This record asks which of 8 crystals of space group R-3m that contain copper has a basal-plane Drude plasma energy of 6.628 eV, to within 0.040 eV. The basal-plane Drude plasma energy is calculated for one candidate at a time with PBE in VASP.

For each candidate, the volume per atom is already known from earlier calculations and is given here.

| candidate | volume per atom (Å³) |
|---|---|
| Co2NiCu | 11.15 |
| Al3Cu | 15.19 |
| Co3Cu | 11.14 |
| AlCu | 13.82 |
| CuMo3 | 15.30 |
| CuPt | 14.01 |
| Cu3Rh | 12.68 |
| NiCu | 11.33 |

Earlier work on crystals of space group R-3m that contain copper suggests that their volumes per atom and basal-plane Drude plasma energies mostly rise together, a larger volume per atom going with a higher basal-plane Drude plasma energy. That guided the selection here.

CuPt is calculated first and gives 7.356 eV. The value is above the target, so AlCu is chosen for its smaller volume per atom of 13.82 Å³. Its result is 7.440 eV. AlCu did not follow the expected tendency and moved away from the target, so volume per atom is only a partial guide. Further candidates follow. With the result too high, the next choice is Cu3Rh, which has a smaller volume per atom (12.68 Å³). The calculation gives 6.769 eV. With the result too high, the next choice is Co2NiCu, which has a smaller volume per atom (11.15 Å³). The calculation gives 6.620 eV. This crystal is therefore the one sought, and the search ends here.